The aim of this search is to find the strain along [0001] under uniaxial stress at which the density of Ge3N4 (P31c) reaches 5.180 g/cm³, within 0.004 g/cm³. The question is answered with PET-OMat-S+D3(BJ) calculations in UPET 0.3.1. For this question, the available settings are -1, 0, +1 and +2 %. Runs at any setting in between cannot be made.

The search begins at +1 %, where the result is 5.151 g/cm³. So far the value is too low. Since stretching a crystal usually lowers its density, the next setting should lie on the side that corrects this, and -1 % was chosen. It gave 5.205 g/cm³. A linear estimate from the last two points puts the target at roughly -0.1 %. The next run is therefore made at 0 %, the nearest available setting, and gives 5.178 g/cm³. With this result the target of 5.180 g/cm³ is met within the tolerance, and the search ends.